# Screening crystals of space group Cc that contain oxygen for formation energy

Among 13 crystals of space group Cc that contain oxygen, which has a formation energy of −1.49 eV/atom, within 0.08 eV/atom? We calculate the formation energy for one candidate after another with PBEsol in VASP.

The table lists the volume per atom of every candidate, taken from earlier calculations.

| candidate | volume per atom (Å³) |
|---|---|
| Na4GeO3 | 15.292 |
| LaScBe2O5 | 10.904 |
| LiNbSO2 | 13.206 |
| SiGeAs2O | 20.381 |
| TiGeN2O | 15.408 |
| TiSiO4 | 20.602 |
| BaBrClO6 | 17.647 |
| SnCO4 | 11.994 |
| MgZn3O4 | 11.854 |
| TiSiN2O | 14.115 |
| MgZnSiGeO6 | 11.156 |
| HfGeN2O | 17.014 |
| Ga2CdO4 | 13.271 |

The choice is guided by a trend seen in earlier results for crystals of space group Cc that contain oxygen: a larger volume per atom mostly comes with a higher formation energy.

For TiGeN2O, the first candidate, the calculation gives −1.25 eV/atom. This result is too high. A crystal with a smaller volume per atom is tried next. That is TiSiN2O, with a volume per atom of 14.115 Å³. It gives −1.80 eV/atom. From the last two results, a linear estimate gives a volume per atom of roughly 14.844 Å³. Among the candidates left, Na4GeO3 is nearest with 15.292 Å³. The result is −1.48 eV/atom. This is the required crystal. The search took three runs.